The aim here is to find the pressure at which MgTe (wurtzite) has a minimum direct gap of 2.20 eV, within 0.04 eV. The minimum direct gap was calculated with PBE+SOC in VASP 6.6.1. Runs could be performed only at 0, 1.5, 3 and 6 GPa.

We started at 3 GPa, which gives 2.44 eV. Because the value is too high and one run gives no direction, we made a second run at 1.5 GPa. This yields 2.28 eV. The value approached the target without reaching it, so the next run is further along, at 0 GPa. This yields 2.10 eV. The target of 2.20 eV lies between the results for the neighbouring settings 0 GPa and 1.5 GPa, but neither result is within the tolerance. The closest is 1.5 GPa, with 2.28 eV. A straight line between the two results reaches the target at about 0.8 GPa.